### Searching crystals that contain germanium for a target band gap

We calculate the band gap of 11 crystals that contain germanium one by one with GLLB-SC in GPAW 26.7.0 until one reaches 3.79 eV within 0.10 eV. A relaxation with PBE provides the crystal structures used here. Each candidate comes with a known mean atomic mass, collected in the table below.

```
candidate,mean atomic mass (u)
GeSnO4 (P2_1/c),42.6
MgGeN2 (R-3m),31.2
Mg4SiGe (R-3m),33.0
MgGeO3 (R-3),29.0
Ge2SiN4 (Cc),32.8
Si3Ge3N8 (Imm2),29.6
MgHg3Ge2Se8 (C2),100.2
Ge2SnTe2Se (P3m1),99.7
MgSiGeSnN4 (P1),37.5
GeO2 (Pbcn),34.9
Ti3GeO8 (Cmmm),28.7
```

Earlier results establish a rule that holds for crystals that contain germanium: as the mean atomic mass rises, the band gap mostly falls. This rule steers the search.

We begin with MgGeN2, which gives 4.06 eV. We continue with GeO2, whose mean atomic mass is higher at 34.9 u, because the last result is too high. This yields 3.26 eV. To bring the result up, we take a crystal with a lower mean atomic mass, namely Ge2SiN4 at 32.8 u. Its result is 3.86 eV. With this value within the tolerance, the search has found its crystal after three runs.